The biaxial strain in the (001) plane is adjusted until the band gap of TiSi3C4 (P-4m2) lies within 0.007 eV of 0.930 eV. Each run uses PBE as implemented in FLEUR. The crystal structures had been relaxed with PBEsol before these calculations. The available runs cover the settings -2, -1, 0, +1 and +2 %. No other setting can be run.

Starting at 0 %, the calculation returns 1.068 eV. Since the value is too high and one run gives no direction, the next run is at +2 %. It yields 1.070 eV. The result moved away from the target. The search therefore turns to -1 %, on the opposite side, which gives 1.028 eV. The direction was correct, but the step was too short. At -2 %, the result is 0.933 eV. The target was 0.930 eV, and this result lies within the tolerance. The search therefore ends.